### Finding the share of Se replaced by S that gives SnSe2 (I-42d) a chosen band gap

The aim of this experiment is to find the share of Se replaced by S at which SnSe2 (I-42d) has a band gap of 2.390 eV, with a tolerance of 0.040 eV. The runs use TASK in VASP. Structural relaxation was not part of these runs. It had been done before, with r2SCAN. Within this protocol, a run can be made at each of 0, 25, 50, 75 and 100 %, and at no setting outside this list.

At 100 %, the starting point, the calculation gives 3.110 eV. The value obtained at the extreme setting used first is too high. This leaves only the settings on one side to be examined, beginning with 50 %, for which the calculation gives 2.710 eV. The last two runs, joined by a straight line, point to roughly 10 %. The closest setting that can be used is 0 %, and it yields 2.366 eV. The deviation from the target is now within the tolerance. The search therefore ends after three runs.

The following table gathers the runs described so far, listed in the sequence in which they were performed.

```json
[
  {"share replaced (%)": 100, "band gap (eV)": 3.110},
  {"share replaced (%)": 50, "band gap (eV)": 2.710},
  {"share replaced (%)": 0, "band gap (eV)": 2.366}
]
```